## Selecting from crystals that contain antimony by effective electron mass

This search asks which of 15 crystals that contain antimony has an effective electron mass of 0.365 mₑ, within 0.030 mₑ. We calculate the effective electron mass with PBEsol in the unnamed code, one candidate at a time.

The following table lists the band gap for each candidate, taken from earlier calculations.

| candidate | structure | band gap (eV) |
|---|---|---|
| V2BiSbO8 | P422 | 0.80 |
| Al5Sb3P2 | R3m | 0.31 |
| Al3GaGeSb2Te | Cm | 0.63 |
| K2TaSbO6 | P4/mmm | 0.71 |
| Al2GaInSbAs3 | P1 | 0.35 |
| Y2BiSb3Br2O8 | I4mm | 0.67 |
| RbGaSbH | P3m1 | 0.70 |
| ZnSiSbAs | I2_12_12_1 | 0.31 |
| Cu4BiSb3S8 | Pm | 0.53 |
| Al3Sb2As | Imm2 | 0.96 |
| Al5Sb4As | R3m | 0.42 |
| YBiSbBrO4 | I4/mmm | 0.86 |
| CsSb4F13 | I-4 | 4.57 |
| AlGa2InSb2AsP | Cm | 0.37 |
| Sb2O5 | P2_1/c | 0.44 |

In earlier results, crystals that contain antimony whose band gap is larger mostly show an effective electron mass that is larger. The choice of candidates relies on this.

1. The search begins with Al3GaGeSb2Te, which gives 0.143 mₑ.
2. That is too low, so the next candidate has a larger band gap: Al3Sb2As, at 0.96 eV. It gives 0.346 mₑ.

That matches the target of 0.365 mₑ within the tolerance, and the search ends after two runs.